**Finding a target band gap for MgZn2O3 (Imm2) by varying the thickness of a film with (010) faces**

Our question is simple to state: what thickness of a film with (010) faces brings the band gap of MgZn2O3 (Imm2) to 3.311 eV, to within 0.010 eV? Calculations with HSE06@PBE in GPAW 26.7.0 will tell us. The geometry of each crystal comes from an earlier relaxation with r2SCAN, a separate method. Runs are available at 4.8, 9.7, 14.5 and 19.4 Å and at no other settings.

Starting at 9.7 Å, the calculation returns 3.511 eV. Since the value is too high and one run gives no direction, we probe at 14.5 Å. This gives 3.373 eV. Since the last step helped but fell short, the next run is at 19.4 Å, further along. It gives 3.308 eV. This result is close enough to the target, so the search stops after three runs.